# Finding the strain along [100] under uniaxial stress at which CdSn5O6 (Cm) reaches a target transverse strain

To answer at which strain along [100] under uniaxial stress the transverse strain of CdSn5O6 (Cm) reaches -0.242 % within 0.020 %, runs with LDA in SIESTA are carried out. Within this work, runs are possible at -1.5, -0.75, +0.75 and +1.5 % and at no other settings.

A first run is made at -0.75 % and gives 0.121 %. It is known that a crystal that is stretched in one direction usually shrinks across it. With the present value too high, the next run therefore uses +0.75 %, which yields -0.116 %.

Drawing a straight line through the last two results puts the target at about +1.55 %, so the next run is at +1.5 %, the nearest setting available. It gives -0.239 %. Since this result is close enough to the target of -0.242 %, the search ends.